At what strain along [11-20] under uniaxial stress is the density of TaNb4CrN6 (P3m1) equal to 9.17 g/cm³, within 0.01 g/cm³? We answer with vdW-DF-cx runs in SIESTA. We may compute the crystal at -0.8, 0, +0.8 and +1.6 % and at no other setting.

The first run, at 0 %, gives 9.21 g/cm³.

So far the result is too high, and stretching a crystal usually lowers its density. This points to +1.6 %, which gives 9.13 g/cm³.

Drawing a straight line through the last two points puts the target near +0.80 %. We run the nearest setting, +0.8 %, and get 9.17 g/cm³.

This lies within the tolerance, so the search ends after three runs.

The table below collects each run in turn, from first to last.

```
strain (%)  density (g/cm³)
0                      9.21
1.6                    9.13
0.8                    9.17
```